At which pressure does the density of Be3AlBi2P (P-6m2) come to 6.17 g/cm³? The tolerance is 0.03 g/cm³. To answer this, I ran SevenNet-0 calculations in SevenNet. The calculations can only be done at 0, 2, 4 and 8 GPa.

The first calculation is at 0 GPa. The result is 6.00 g/cm³. So far the result is too low. Since pressure raises the density, the next setting should be 4 GPa. The run with 4 GPa gives 6.31 g/cm³. Following a straight line through the last two points, the target lies near 2.2 GPa. The next run is therefore at 2 GPa. It gives 6.16 g/cm³. At 2 GPa, the value is 6.16 g/cm³. This counts as a match for 6.17 g/cm³. In total, three runs were made.